The question is which of 11 crystals that contain hafnium has a heat capacity at 300 K of 16.42 J/(K·mol of atoms), within 0.20 J/(K·mol of atoms). The heat capacity at 300 K is calculated with PET-OMAD-S in UPET, one candidate after the other. The table lists the volume per atom of each candidate from earlier calculations.

| candidate | volume per atom (Å³) |
|---|---|
| Hf2NbC2N (I4mm) | 11.5 |
| HfAlNi2 (Heusler) | 13.7 |
| HfTa3C4 (P4/mmm) | 11.2 |
| HfO2 (P4_2/nmc) | 10.9 |
| HfZn3 (Cu3Au type) | 15.8 |
| HfRu (CsCl type) | 16.5 |
| ScHfN2 (P4/mmm) | 11.2 |
| HfBe (CsCl type) | 14.8 |
| HfSiO (P4/nmm) | 12.8 |
| ScHfB4 (Pmmm) | 9.8 |
| ScHf3N4 (Pm-3m) | 11.3 |

Among crystals that contain hafnium, a larger volume per atom mostly goes with a higher heat capacity at 300 K. Earlier results show this, and the search uses it.

1. First candidate: HfBe. Result: 20.85 J/(K·mol of atoms).
2. This is too high. So a crystal with a smaller volume per atom is next: HfO2, with 10.9 Å³. It gives 19.71 J/(K·mol of atoms).
3. Too high. We pick a candidate with a smaller volume per atom, ScHfB4 (9.8 Å³). The result is 16.51 J/(K·mol of atoms).

The search is complete. This is the crystal it was looking for.